At what pressure does the lattice parameter a of LaAuGe (P6_3mc) come to 4.462 Å, within 0.001 Å? Calculations with PBEsol in the unnamed plane-wave code answer this. The available settings are limited to 0, 0.5, 1, 1.5 and 2 GPa.

Our first try is at 1.5 GPa, which gives 4.466 Å. Our current value is too high, and pressure usually shortens the lattice parameters. The search therefore moves to 2 GPa, which gives 4.462 Å. This lies within the tolerance around the target of 4.462 Å, and the search stops after two runs.